This search asks which of 9 crystals of space group P6_3mc has a transverse speed of sound of 2.737 km/s to within 0.100 km/s. Candidates are calculated one by one with PBEsol, using Quantum ESPRESSO 7.5.

From earlier calculations, the candidates have the following volumes per atom.

| candidate | volume per atom (Å³) |
|---|---|
| ZrSiC2 | 13.2 |
| TiSi2C3 | 11.2 |
| ZnS | 19.2 |
| HfSiC2 | 13.0 |
| MgHgTe2 | 34.0 |
| CaGe2 | 22.9 |
| TiSiC2 | 11.5 |
| NaSnAs | 27.0 |
| LiRuN | 12.4 |

In earlier results for crystals of space group P6_3mc, a larger volume per atom usually came with a lower transverse speed of sound. The search makes use of this.

1. For NaSnAs, the first candidate, the transverse speed of sound is 1.994 km/s.
2. That falls short. A crystal with a smaller volume per atom is next, namely CaGe2 at 22.9 Å³, giving 2.800 km/s.

This crystal meets the target of 2.737 km/s, so the search stops after two runs.